Question: at which biaxial strain in its plane does the mean nearest-neighbour distance of TaS2 (single layer) reach 2.4622 Å, within 0.0010 Å? Calculations with WC in Quantum ESPRESSO answer it. The accessible settings are limited to 0, +1, +2 and +4 %.

A first run at +4 % yields 2.4869 Å. The result so far is too high. As stretching a crystal usually moves its atoms apart, the search moves to +1 %, which yields 2.4682 Å. By a straight line through the last two points, the target lies at about 0.0 %. 0 % is nearest and gives 2.4622 Å. This lies within the tolerance of the target, so no further run is needed. Total: three runs.